One candidate at a time, r2SCAN+rVV10 calculations in VASP give the electron affinity of 8 single layers that contain bromine until one reaches 4.8 eV, within 0.1 eV.

Below, the band gap of each candidate, taken from earlier calculations.

```
candidate  band gap (eV)
Bi2BrClO2          2.960
CrSBr              1.038
NiBr2              1.751
CdBr2              3.942
PbBr2              3.203
MoTe4Br            1.254
CrCoS2Br2          0.704
CrBr3              2.165
```

Earlier results for single layers that contain bromine show that a larger band gap mostly goes with a smaller electron affinity. This guides the choice.

First up: PbBr2. Result: 4.1 eV. Too low. A crystal with a smaller band gap comes next: CrBr3, at 2.165 eV. It gives 4.8 eV. The search ends here, after two runs. This crystal is the one sought.